### Locating a target formation energy within crystals of space group Pmm2 that contain carbon

The question is which of 15 crystals of space group Pmm2 that contain carbon has a formation energy equal to 0.5438 eV/atom to within 0.0700 eV/atom. Candidates are calculated one after another with r2SCAN, using GPAW 26.7.0. For each candidate, the volume per atom from earlier calculations is as follows.

| candidate | volume per atom (Å³) |
|---|---|
| Ta2Nb2TeC2S | 14.863 |
| VWC2 | 9.877 |
| NbGeSnC | 19.581 |
| GeSiC2 | 11.658 |
| WMo3C4 | 10.343 |
| SiSnPbC | 22.605 |
| ZrWC2 | 11.837 |
| TiWC2 | 10.619 |
| SnGeSiC | 18.067 |
| HfTa2NbC4 | 11.458 |
| GePb6C5 | 20.423 |
| ZrSiC2 | 12.615 |
| NbVCN | 11.538 |
| HfWC2 | 11.669 |
| TaGeSnC | 19.483 |

Selection rule, valid for crystals of space group Pmm2 that contain carbon: a larger volume per atom mostly indicates a higher formation energy, according to earlier results. For ZrSiC2, the first crystal calculated, the formation energy comes out as 0.3780 eV/atom. The value is too low. Ta2Nb2TeC2S, with its larger volume per atom of 14.863 Å³, is calculated next and yields −0.3994 eV/atom. Contrary to the guiding assumption, Ta2Nb2TeC2S gives a value further from the target. Volume per atom alone does not account for the result. Further candidates are calculated. To raise the result, GePb6C5 is chosen, whose volume per atom is larger (20.423 Å³). Its value is 1.2158 eV/atom. Assuming a linear relation between the last two points gives 18.110 Å³. The remaining candidate closest to this in volume per atom is SnGeSiC (18.067 Å³). Its value is 0.4562 eV/atom. From a linear estimate, the target corresponds to a volume per atom near 18.339 Å³. TaGeSnC, with 19.483 Å³, is the nearest remaining choice and gives 0.5308 eV/atom. This crystal is the one sought, and the search ends.